Which of 11 crystals that contain antimony has a volume per atom of 22.509 Å³, within 0.600 Å³? To find out, the volume per atom is calculated with r2SCAN in VASP 6.6.1 for one candidate at a time. The table below lists the mean atomic mass of each candidate, which is already known.

| candidate | mean atomic mass (u) |
|---|---|
| NbSbTe4 (Imma) | 121 |
| Ag5HgSbO6 (P-31c) | 74 |
| AlB2Sb3 (Imm2) | 69 |
| Ga3Sb2P (Imm2) | 81 |
| Na4PtRuSb4 (C2/m) | 88 |
| Al3SbAsP (Cm) | 51 |
| NaCu4Sb2 (R-3m) | 74 |
| In2BiSb (P-4m2) | 140 |
| AlGaSbN (P3m1) | 58 |
| InAu2Sb3 (Imm2) | 146 |
| MnPdSb (half-Heusler) | 94 |

Previous results for crystals that contain antimony indicate that a higher mean atomic mass mostly comes with a larger volume per atom. Candidates are chosen with this in mind.

For Ag5HgSbO6, the first candidate, the calculation gives 14.516 Å³. This is too low, so a crystal with a higher mean atomic mass comes next: NbSbTe4, with 121 u. It gives 33.055 Å³. Drawing a straight line through the last two points, one expects the target at a mean atomic mass of roughly 94 u. The nearest remaining crystal is MnPdSb, with 94 u, which yields 19.946 Å³. In this case the search yields no crystal that meets the requirement. According to the calculations and the rule that directed the choice of candidates, the mean atomic mass sought lies between 94 u and 121 u. None of the untried crystals has a value there. The closest of the results, 19.946 Å³, was obtained for MnPdSb in the course of three runs.